Finding the biaxial strain in the (001) plane that gives ZrHfO4 (Pc) the band gap we want

For ZrHfO4 (Pc), we look for the biaxial strain in the (001) plane that brings the band gap to 5.861 eV, within 0.008 eV. Each run uses HSE06@PBE in GPAW. We take the crystal structures as relaxed beforehand with PBEsol, and compute everything here on top of them. The runs are limited to -1, -0.5, 0, +0.5 and +1 %, and nothing in between.

We begin with 0 %, which gives 5.948 eV. We're above the target, but with a single run we can't tell which direction helps. So we run at -1 % and get 6.028 eV.

Fitting a straight line to the last two results, we land at roughly +1.09 %. The closest setting is +1 %, and there we get 5.861 eV. We are within the tolerance now, so we can stop. In total it takes three runs.